This section follows a search for the biaxial strain in the (11-20) plane that gives ZnHgS2 (R3m) a volume per atom of 21.80 Å³, within 0.03 Å³, the volume per atom being calculated with Stillinger-Weber in LAMMPS 22 Jul 2025. At our disposal are runs at the settings -2.4, -1.6, -0.8 and 0 % and at no others, and it is within this set that the answer has to be found.

We begin at -1.6 %, where the calculation gives 21.96 Å³. It is known that stretching a crystal usually gives it more volume. With the current value too high, this fixes the side on which the search must continue, and the run with -2.4 % returned 21.79 Å³. With this value inside the tolerance, the search comes to an end.